The search looked for a minimum direct gap of 9.58 eV, within 0.30 eV, among 11 crystals that contain boron. Each candidate was calculated in turn in GPAW at the GLLB-SC level. The crystal structures had been relaxed with r2SCAN before these calculations.

Below, the already known mean atomic mass is listed for every candidate.

<table>
<tr><th>candidate</th><th>mean atomic mass (u)</th></tr>
<tr><td>B3AsO6 (C2)</td><td>20</td></tr>
<tr><td>LiBO2 (P2_1/c)</td><td>12</td></tr>
<tr><td>Y2AlBN4 (Cm)</td><td>34</td></tr>
<tr><td>AlBN2 (Pmn2_1)</td><td>16</td></tr>
<tr><td>B3As2N (Imm2)</td><td>33</td></tr>
<tr><td>Ga7BP8 (Pm)</td><td>47</td></tr>
<tr><td>FeB2 (Pnma)</td><td>26</td></tr>
<tr><td>B2AsP (Cm)</td><td>32</td></tr>
<tr><td>BSb (zinc blende)</td><td>66</td></tr>
<tr><td>AlB2N3 (Cmc2_1)</td><td>15</td></tr>
<tr><td>GaBAs2 (R3m)</td><td>58</td></tr>
</table>

The choice of candidates followed earlier results for crystals that contain boron, in which a higher mean atomic mass mostly came with a smaller minimum direct gap.

1. The search began with FeB2, which gave 1.01 eV.
2. The result was too low, so a crystal with a lower mean atomic mass was taken next: LiBO2, whose mean atomic mass is 12 u. It gave 9.75 eV.

This crystal matched the target of 9.58 eV, and the search was ended after two runs.